The task is to find a crystal with a volume per atom of 16.169 Å³, within 0.500 Å³. There are 12 crystals of space group P-3m1 that contain sulfur to choose from. We calculate them one by one with MACE-MPA-0 in MACE.

The mean atomic mass is already known for every candidate. The table lists it.

```
candidate	mean atomic mass (u)
CaCu2S2	46.3
MgCu2SiS4	38.5
Y2SbTe2S	97.8
Ag3Bi2PS6	80.4
Cd2PbS3	88.0
VCuS2	44.7
Ba2MnSiS6	55.0
LiTiS2	29.7
MgHfCu2S4	57.3
Ta3Nb3C2S4	81.2
Bi2SbTe2S	137.8
Ho2SO2	78.8
```

Among crystals of space group P-3m1 that contain sulfur, a higher mean atomic mass mostly goes with a larger volume per atom. Earlier results show this. It guides our choice.

The first candidate is Cd2PbS3. Its volume per atom comes out as 22.717 Å³.

The result is too high. A crystal with a lower mean atomic mass should help. We choose CaCu2S2, at 46.3 u, and get 17.593 Å³.

A linear estimate through the two most recent results gives a mean atomic mass of about 34.7 u. Of the candidates still available, MgCu2SiS4 lies nearest at 38.5 u, and its result is 19.657 Å³.

The result for MgCu2SiS4 moved away from the target, against the rule of thumb. So the mean atomic mass is not all that counts. We continue the search. With the result above the target, I move to LiTiS2, whose mean atomic mass of 29.7 u is lower. The calculation gives 15.985 Å³.

So this is the crystal we were looking for.